# A crystal of specified work function from films that contain magnesium

PBEsol calculations in Quantum ESPRESSO, one candidate at a time, seek a work function of 3.97 eV (within 0.07 eV) among 12 films that contain magnesium. The table lists the mean nearest-neighbour distance of each candidate, as obtained in earlier calculations.

| candidate | crystal structure | film | mean nearest-neighbour distance (Å) |
|---|---|---|---|
| Mg4InSb(11-20) | R-3m | 9.5 Å | 2.818 |
| MgZnAu2(110) | – | 9 Å, Zn at the surface | 2.730 |
| Ca3MgHg(100) | – | 8 Å, Mg at the surface | 3.149 |
| Li5Mg(11-20) | P-6m2 | 4.6 Å | 2.964 |
| MgNiO2(11-20) | R-3m | 8.9 Å | 2.020 |
| Mg5Zn3Hg2O10(001) | – | 11 Å, Hg at the surface | 2.094 |
| MgScPd2(111) | – | 8 Å, Pd at the surface | 2.730 |
| MgHgS2(110) | P4/mmm | 8.0 Å | 2.620 |
| MgCo3O4(100) | C2/m | 14.3 Å | 1.982 |
| MgSc2V2Cd(100) | Cmmm | 5.7 Å | 2.667 |
| MgAu(110) | – | 9 Å, Mg at the surface | 2.794 |
| MgNi2O3(10-10) | P-3m1 | 5.1 Å | 1.870 |

In earlier results for films that contain magnesium, the work function is mostly smaller where the mean nearest-neighbour distance is larger. Candidates are chosen accordingly.

Ca3MgHg(100) comes first and gives 3.06 eV. Too low, hence a smaller mean nearest-neighbour distance. MgHgS2(110), at 2.620 Å, gives 4.84 eV. A straight line through the last two results puts the target at a mean nearest-neighbour distance of about 2.879 Å. Of those left, Mg4InSb(11-20) comes nearest (2.818 Å) and gives 3.64 eV. A linear estimate from the last two results places the target near a mean nearest-neighbour distance of 2.764 Å. The closest remaining candidate is MgAu(110), at 2.794 Å, giving 4.01 eV. The value falls inside the tolerance, so the search stops with this crystal.